The target is a density of 5.35 g/cm³ for Ga2InSb3 (I-4m2), to within 0.01 g/cm³. Runs with r2SCAN in VASP at different values of the biaxial strain in the (100) plane are used to locate it. The calculations are restricted to the following settings: -1.2, 0, +1.2 and +2.4 %.

At 0 %, the starting point, the result is 5.55 g/cm³. Because stretching a crystal usually lowers its density, a result that is too high tells us which side of the range to try next. We therefore choose +1.2 % and obtain 5.45 g/cm³. A straight line through the last two runs reaches the target at about +2.4 %. The nearest available setting is +2.4 %, which gives 5.35 g/cm³. Since this matches the target of 5.35 g/cm³ within the tolerance, no further runs are needed.